### Searching point defects in crystals that contain scandium for a chosen substitution energy

We look for a crystal with a substitution energy of 3.29 eV within 0.30 eV among 9 point defects in crystals that contain scandium. Each candidate gets its own MACE-MPA-0 calculation in MACE. Earlier calculations give the change in volume per atom of each candidate, as the following table lists.

```
candidate  crystal structure                      defect  change in volume (%)
Sc6TeO12                 R-3  Pb-doped, cell of 38 atoms                 1.686
Sc2CdS4               spinel  Zn-doped, cell of 28 atoms                -2.112
ScTaB4                  Pmmm  Nb-doped, cell of 24 atoms                -0.330
ScAl2GaO6                 R3  Si-doped, cell of 40 atoms                -1.528
Ba2ScNbO6              Fm-3m  Sr-doped, cell of 40 atoms                 4.295
Y6ScInN8                C2/m  Zr-doped, cell of 32 atoms                -1.486
ScAl2InO6                 R3  Cd-doped, cell of 40 atoms                 5.489
ScInN2                P4/mmm  Ge-doped, cell of 32 atoms                 4.809
LiScS2                  R-3m   P-doped, cell of 52 atoms                 0.414
```

Earlier results on point defects in crystals that contain scandium guide the search. In that group, crystals whose change in volume per atom is larger mostly have a higher substitution energy.

1. The search begins with Si-doped ScAl2GaO6 and obtains -1.29 eV.
2. The value lies below the target, so the next candidate has a larger change in volume per atom: Pb-doped Sc6TeO12 at 1.686 %, giving 7.20 eV.
3. Fitting a straight line to the last two results places the target at a change in volume per atom of about 0.206 %. P-doped LiScS2, at 0.414 %, is the closest of those left, and its result is 2.32 eV.

The search uses three runs in total. Its results and its guiding rule narrow the change in volume per atom down to the range between 0.414 % and 1.686 %. The list of untried candidates contains nothing in that range, so we end the search with P-doped LiScS2 as the closest case, at 2.32 eV.